Electron affinity as a criterion for choosing among films with (11-20) faces that contain sulfur

For 10 films with (11-20) faces that contain sulfur, the electron affinity is not yet known. The crystal that reaches 3.83 eV, within 0.03 eV, is located by calculating the candidates successively with LDA in GPAW 26.7.0. Structural relaxation preceded these calculations and was carried out with PBEsol. Listed below is the band gap of each candidate, as found in earlier calculations.

| candidate | crystal structure | film | band gap (eV) |
|---|---|---|---|
| CdHgSeS(11-20) | R3m | 6.4 Å | 1.038 |
| GeS(11-20) | R3m | 7.5 Å | 0.881 |
| ScInS2(11-20) | – | 7 Å, S at the surface | 1.016 |
| ScInTeS(11-20) | – | 7 Å, Te at the surface | 0.746 |
| B2CS(11-20) | R3m | 8.7 Å | 0.568 |
| Zn3SeS2(11-20) | P3m1 | 3.9 Å | 2.589 |
| Pb2SeS(11-20) | R-3m | 8.5 Å | 1.063 |
| MgCdTeS(11-20) | P3m1 | 8.6 Å | 1.766 |
| Zn2SeS(11-20) | P3m1 | 7.8 Å | 2.300 |
| CsLuS2(11-20) | P6_3/mmc | 9.9 Å | 1.946 |

Within films with (11-20) faces that contain sulfur, earlier calculations show that a smaller electron affinity mostly accompanies a larger band gap. Candidates are chosen with this in mind.

Starting with MgCdTeS(11-20), one obtains an electron affinity of 4.26 eV. Since the value is too high, Zn2SeS(11-20) is calculated next, its band gap (2.300 eV) being larger. The result is 3.91 eV. On a linear estimate from the two most recent results, the target corresponds to a band gap near 2.422 eV. The closest remaining candidate is Zn3SeS2(11-20), at 2.589 eV. Its result is 3.60 eV. The search is concluded with a negative result. According to the results so far and the rule applied, the band gap of the sought crystal ought to lie in the interval from 2.300 eV to 2.589 eV. Every untried candidate lies outside it. The closest value recorded is 3.91 eV, for Zn2SeS(11-20).